Runs at different values of the biaxial strain in the (010) plane were performed with PBE in VASP in order to bring the volume per atom of Cd4P6ICl (C2) to 23.835 Å³, within 0.040 Å³. Runs are possible at -1.6, -0.8, 0, +0.8 and +1.6 % only, and no other settings were considered.

At +0.8 %, a value of 24.283 Å³ is obtained. It is known that stretching a crystal usually gives it more volume. With the value so far too high, 0 % was therefore calculated next, giving 24.058 Å³. The straight line through the two latest values crosses the target at roughly -0.79 %. Accordingly, -0.8 % is chosen as the nearest available setting, and 23.840 Å³ is obtained. Since the deviation from 23.835 Å³ is within the tolerance, this setting was accepted and the search was terminated after three runs.